### Screening crystals of space group P6_222 for a target formation energy

Here we search 11 crystals of space group P6_222 for a formation energy of -0.835 eV/atom, allowing 0.100 eV/atom either way. Every calculation is a PBE run in GPAW, made for one candidate before moving on.

For each candidate the mean nearest-neighbour distance has been calculated before, and the values are listed in the table.

| candidate | mean nearest-neighbour distance (Å) |
|---|---|
| NbGe2 | 2.686 |
| MoSi2 | 2.571 |
| GeO2 | 1.766 |
| TaSi2 | 2.586 |
| TaAl2 | 2.727 |
| Mg2Ni | 2.643 |
| WPb2 | 2.987 |
| NbSi2 | 2.589 |
| SiO2 | 1.632 |
| TiO2 | 1.822 |
| SnSe2 | 2.582 |

In earlier results for crystals of space group P6_222, those with a larger mean nearest-neighbour distance have mostly had a higher formation energy, so we choose candidates with this in mind.

For the first candidate, SnSe2, we obtain a formation energy of -0.150 eV/atom. The result is above the target. The next candidate should have a smaller mean nearest-neighbour distance, and TiO2, at 1.822 Å, gives -2.987 eV/atom. To bring the value up, we move to MoSi2, whose mean nearest-neighbour distance of 2.571 Å is larger. Its result is -0.462 eV/atom. The search closes without a result. Both the rule used to choose candidates and the values computed so far point to a mean nearest-neighbour distance in the interval from 1.822 Å to 2.571 Å, and no candidate left untested lies in it. Of the crystals examined, MoSi2 came closest, at -0.462 eV/atom.